**Target density of states near the Fermi level of CdO (rock salt): scan over thickness of a film with (001) faces**

This search looked for the thickness of a film with (001) faces at which CdO (rock salt) had a density of states near the Fermi level of 0.133 states/eV per atom, within 0.004 states/eV per atom. All runs used LDA in GPAW. Before these calculations, the structures were relaxed with r2SCAN. Runs could be carried out only at 4.7, 9.4, 14.1 and 18.8 Å.

At 9.4 Å, the first calculation gave 0.175 states/eV per atom.

This came out too high, but one run alone did not show the direction, so a second run followed at 14.1 Å, giving 0.204 states/eV per atom.

The last step went the wrong way, so the next run was made on the other side, at 4.7 Å. It gave 0.132 states/eV per atom.

This was within the tolerance, and the search ended there.